For GeSb4Te7 (P-3m1), the density depends on the biaxial strain in the (0001) plane. The aim is to find the setting that gives 6.26 g/cm³ within a tolerance of 0.01 g/cm³, and r2SCAN+rVV10 calculations in VASP are used for this. The settings at which a calculation may be performed are restricted to -2.4, -1.2, 0, +1.2 and +2.4 %.

A starting value of 6.40 g/cm³ is obtained at -1.2 %. The next setting is fixed by the observation that stretching a crystal usually lowers its density. As the present value is too high, the run is made at +1.2 %. It gives 6.26 g/cm³. The target of 6.26 g/cm³ is thus met within the tolerance, and the search is complete after two runs.